This search concerns NaY2FeO6 (R-3). We want the strain along [0001] under uniaxial stress at which its effective electron mass is 1.65 mₑ, within 0.01 mₑ. All runs use PBEsol in GPAW. Pick the setting from this list: -1.5, 0, +1.5 and +3 %. Other values cannot be run.

The search starts at 0 %, with a result of 1.51 mₑ. This falls short of the target. One point is not enough to choose a direction. At +1.5 % we get 1.57 mₑ. A straight line through the last two runs reaches the target at about +3.5 %. The nearest available setting is +3 %. It gives 1.65 mₑ. The result is within the tolerance. The search is done.